We search for the pressure that brings the mean nearest-neighbour distance of Sr6TeCN2 (P4/mmm) to 2.61 Å within 0.01 Å, using PBEsol in VASP 6.6.1. Runs are available at 0, 1.5, 3 and 6 GPa and at no other setting.

Our first run uses 0 GPa and returns 2.70 Å. It is known that pressure usually brings the atoms closer together. As the present result is too high, the search continues with 3 GPa and finds 2.65 Å. From the last two runs, a linear estimate puts the target at about 5.4 GPa. The run at 6 GPa, the nearest available setting, returns 2.61 Å. This is within the tolerance, so the search ends.